For LuGaO3 (P6_3/mmc), the aim was to find the strain along [1-100] under uniaxial stress at which the density came to 8.375 g/cm³, to within 0.005 g/cm³. This was done by calculations with PBEsol, using VASP 6.6.1. Only the settings -3.6, -2.4, -1.2 and 0 % were open to calculation.

At -3.6 %, the first calculation yielded 8.408 g/cm³.

The current result was too high. As stretching a crystal usually lowers its density, the setting was moved to -2.4 %, where the value came out at 8.375 g/cm³.

With this value inside the tolerance, the search was complete after two runs.